This search looks for the biaxial strain in the (0001) plane giving WSeS (P6_3mc) a mean nearest-neighbour distance of 2.465 Å, with a tolerance of 0.001 Å. Each run is a PET-OMat-S+D3(BJ) calculation in UPET 0.3.1. Runs can only be done at -1, 0, +1 and +2 %. Nothing in between is available.

Starting at +1 %, the result is 2.458 Å. Current result too low. Physically, stretching a crystal usually moves its atoms apart. That points towards +2 %, which returns 2.465 Å. That is within the tolerance of the target, so the search stops here after two runs.